In this exercise, we look for the isotropic strain at which Al2O3 (corundum) has a band gap of 7.21 eV, to within 0.06 eV. The calculations use PBEsol in the unnamed plane-wave code. Keep in mind that runs exist for -3, -2.25, -1.5, -0.75 and 0 % only.

The calculation at -1.5 % comes out at 6.59 eV.

We are below the target. To find out which direction helps, we run at 0 % as well, which gives 6.03 eV.

The linear estimate from the last two runs is about -3.16 %. Of the available settings, -3 % is nearest. It gives 7.19 eV.

This is within the tolerance, so the search ends here.

For reference, the following table collects every run from this section in the order they were done.

```json
[
  {"strain (%)": -1.5, "band gap (eV)": 6.59},
  {"strain (%)": 0, "band gap (eV)": 6.03},
  {"strain (%)": -3, "band gap (eV)": 7.19}
]
```